**The biaxial strain in the (0001) plane at which WMoS4 (P-3m1) reaches the wanted mean nearest-neighbour distance**

In this part we want to find the biaxial strain in the (0001) plane at which the mean nearest-neighbour distance of WMoS4 (P-3m1) reaches 2.407 Å, within 0.001 Å. To answer this we ran calculations with PBE+D3(BJ) in GPAW 26.7.0. Our choice was restricted to the settings we could actually run, which were 0, +0.5, +1 and +1.5 %.

The first run, at +1.5 %, gives 2.414 Å. Since stretching a crystal usually moves its atoms apart and our value was too high, it made sense to try +1 % next. That run gave 2.410 Å.

A straight line through the last two runs reaches the target at about +0.62 %. The nearest setting we can use is +0.5 %, and it gives 2.407 Å. That is within the tolerance, so the search stops here.

Here are all of the runs from this section, listed in the order they were carried out.

```
strain (%)  mean nearest-neighbour distance (Å)
1.5                                       2.414
1                                         2.410
0.5                                       2.407
```